Finding the pressure that gives HfMoO5 (I4mm) the minimum direct gap we want

Which pressure gives HfMoO5 (I4mm) a minimum direct gap of 0.85 eV, to within 0.01 eV? We find out by calculating with PBEsol in SIESTA. We can only run calculations at 0, 2.5, 5 and 7.5 GPa, so those are the settings we have to work with.

Our first try is at 0 GPa, and it comes out at 0.82 eV.

Starting at an end of the range, we get a value that is too low. That leaves one direction to search in. 2.5 GPa comes next and gives 0.85 eV. Close enough: the result sits within the tolerance, so the search ends here.